We look for a crystal with an effective hole mass of 2.792 mₑ, give or take 0.070 mₑ, among 13 crystals that contain scandium. Each candidate is calculated in turn with r2SCAN in VASP 6.6.1. The crystal structures had been relaxed with PBEsol before these calculations.

From earlier calculations, the band gap of each candidate is already known. The values are listed below.

| candidate | band gap (eV) |
|---|---|
| YScO3 (P3m1) | 4.18 |
| ScGaAsN (P3m1) | 0.79 |
| Sc2SeO2 (I4/mmm) | 1.58 |
| La2ScInO6 (P2_1/c) | 4.88 |
| ScInCd3O6 (R3m) | 0.97 |
| LuScSi2O7 (C2) | 5.40 |
| La2ScAlO6 (I4/m) | 4.02 |
| Sc2Al2InN5 (R3m) | 1.68 |
| Sc5Al2InN8 (I-4m2) | 2.87 |
| Sc2Zn2CdO6 (R3m) | 1.88 |
| CaSc2Sn2 (P4mm) | 0.30 |
| ScAlInN3 (P3m1) | 1.70 |
| Lu2ScTaO7 (Ama2) | 3.80 |

To choose among the candidates, we relied on a trend seen in earlier results for crystals that contain scandium: a larger band gap mostly comes with a larger effective hole mass.

1. The first candidate is Sc2Al2InN5, and its effective hole mass comes out as 0.818 mₑ.
2. Too low, so we move to a larger band gap. The candidate LuScSi2O7 has 5.40 eV and gives 2.801 mₑ.

This is within the tolerance of the target value, so this crystal is the one we wanted and no further candidates need to be checked.